This section asks which strain along [0001] under uniaxial stress gives SnSe2 (CdI2 type) a minimum direct gap of 1.32 eV, within 0.01 eV. Each run is an HSE06 calculation in PySCF. We used crystal structures relaxed earlier with PBE+D3(BJ). The calculations are limited to a fixed set of settings, namely -2.25, -1.5, -0.75 and 0 %.

Our first run is at 0 % and gives 1.39 eV.

With the first run already at an end of the range and its value too high, there was just one direction left to go. Moving that way to -0.75 % gave 1.32 eV. The result falls within the tolerance, which completes the search in two runs.